This search looks for the strain along [11-20] under uniaxial stress that gives Ga2AsP (R3m) a minimum direct gap of 0.58 eV ± 0.01 eV. The runs are made with WC in FLEUR MaX-R8.1. Before these calculations, all crystal structures had been relaxed with PBE. The available settings are limited to 0, +0.5, +1 and +1.5 %.

At +1 %, the first calculation gives 0.55 eV. This is too low. One run does not show which way to go, so a second run follows at 0 %. It gives 0.62 eV.

The linear estimate from the last two runs is about +0.57 %. The next run uses the nearest available setting, +0.5 %, and gives 0.58 eV. This lies within the tolerance. The search ends after three runs.